A sequence of runs with PBEsol in VASP is carried out to identify the biaxial strain in the (001) plane at which the density of states near the Fermi level of HfTiW2O8 (P2/m) equals 0.48 states/eV per atom within 0.01 states/eV per atom. The settings considered here are restricted to -2.4, -1.2, 0, +1.2 and +2.4 %.

At 0 %, a value of 0.52 states/eV per atom is obtained.

The result exceeds the target. A second run, at +1.2 %, is needed to establish the direction, and it gives 0.55 states/eV per atom.

A straight line through the last two runs reaches the target at about -1.6 %. The nearest available setting, -1.2 %, gives 0.50 states/eV per atom.

A linear estimate from the last two runs places the target near -2.2 %. The closest setting available is -2.4 %, and it yields 0.48 states/eV per atom.

With this value, the target of 0.48 states/eV per atom is met within the tolerance, so the search was ended after four runs.